A target minimum direct gap among crystals of four elements

We search 10 crystals of four elements for one with a minimum direct gap of 2.107 eV, within 0.100 eV. One candidate at a time is calculated with PBEsol in VASP 6.6.1. Each candidate's mean nearest-neighbour distance is known from earlier calculations. The values are:

| candidate | mean nearest-neighbour distance (Å) |
|---|---|
| BaLiGaP2 (I-4m2) | 2.6341 |
| Al3GaAsP3 (Cm) | 2.3737 |
| Si2GeSnSe8 (P2) | 2.3313 |
| Mg2HfSnO6 (R3) | 2.0356 |
| Ca3HfGeO7 (I4mm) | 2.0325 |
| Li14P2N6O3 (P-3) | 1.8543 |
| Cs2CdPbBr6 (Fm-3m) | 3.0126 |
| Zr2HfTiO8 (C2/m) | 2.0127 |
| SrSn2PbO6 (Pmm2) | 2.1495 |
| ZnHgPbS3 (P3m1) | 2.4834 |

Earlier results for crystals of four elements show that those with a larger mean nearest-neighbour distance mostly have a smaller minimum direct gap. This rule guides the choice of the next candidate. The first candidate is ZnHgPbS3. Its minimum direct gap comes out as 0.707 eV. The result is below the target. The next choice is a crystal with a smaller mean nearest-neighbour distance: Ca3HfGeO7, at 2.0325 Å. It gives 3.339 eV. From the last two results, a straight line points to a mean nearest-neighbour distance near 2.2436 Å. Si2GeSnSe8 is nearest among those left, with 2.3313 Å, and gives 1.222 eV. Linear estimate: a mean nearest-neighbour distance of about 2.2064 Å. Nearest candidate left: SrSn2PbO6, with 2.1495 Å. Result: 2.130 eV. No further crystals need to be checked, because this result is within the tolerance. This crystal is the one that was looked for.